Searching crystals that contain aluminium for a target minimum direct gap

The question here is which of 12 crystals that contain aluminium has a minimum direct gap of 4.68 eV, within 0.20 eV. The minimum direct gap is calculated with PBEsol in ABINIT 10.8.3, one candidate at a time. For all candidates the mean atomic mass is already known. It is listed here.

```
candidate,structure,mean atomic mass (u)
BaHfAl2O6,R32,47
AlIn5N6,Cm,57
YAlO3,Imma,33
LuAl2BiO6,P4/mmm,53
Al2InAs2P,P3m1,58
AlGa2As3,P6_3mc,65
AlGa3Sb4,P-4m2,90
Al2GaInP4,Cm,45
Al2GaAs3,Imm2,58
YScAl2O6,R3,28
Al7InN8,Cmmm,26
AlGaIn3P5,Imm2,60
```

Earlier results for crystals that contain aluminium show that those with a higher mean atomic mass mostly have a smaller minimum direct gap. This guides the choice of the next candidate.

1. The search begins with LuAl2BiO6, and the result is 2.83 eV.
2. The value lies below the target. The next candidate, YAlO3, has a lower mean atomic mass of 33 u and yields 4.37 eV.
3. The last two results, joined by a straight line, suggest a mean atomic mass of about 29 u. Among those left, YScAl2O6 (28 u) is closest. The result is 4.78 eV.

This crystal is the one the search was for. It took three runs to find it.